Target strain normal to the plane for TaIrGe (half-Heusler), varying the biaxial strain in the (110) plane

This search looks for the biaxial strain in the (110) plane that brings the strain normal to the plane of TaIrGe (half-Heusler) to -1.913 %, within 0.200 %, using PBEsol in the unnamed code. Runs are possible only at -2, -1, +1 and +2 %.

Run one is at +1 % and gives -0.934 %.
Next run: +2 %, chosen because the value is too high and a crystal that is stretched in a plane usually gets thinner across it. It gives -1.889 %.
This is within the tolerance, so the search ends.